**Search among crystals that contain germanium for a given minimum direct gap**

The aim was to find which of 12 crystals that contain germanium had a minimum direct gap of 5.8 eV, within 0.2 eV. The minimum direct gap was calculated with HSE06@PBE in GPAW 26.7.0, one candidate at a time. Structural relaxation had been carried out earlier with a different method, PBEsol.

The candidates and their known values of mean atomic mass were as follows.

```
candidate,structure,mean atomic mass (u)
Si5GeN8,I-4,23
GeTe2O6,P2_1/c,47
Zr2HfGeO8,Pmm2,47
CaMgGe2O6,R-3,31
Ge2BiSbTe5,Cm,124
CdGeN2,R-3m,53
BaGeO3,P6_3mc,52
HfGe5N8,Pm,47
SiGe3Sn2N8,C2/m,43
Rb2GeS3,C2/m,57
OsGe,P2_13,131
ZrGeO4,C2/m,38
```

In earlier results for crystals that contain germanium, those with a higher mean atomic mass had mostly shown a smaller minimum direct gap. The candidates were selected on this basis.

GeTe2O6 was calculated first and gave 5.4 eV.

The result fell short of the target, and ZrGeO4, whose mean atomic mass was 38 u, was chosen for its lower mean atomic mass. It gave 5.7 eV.

With this result, the crystal that had been sought was found after two runs.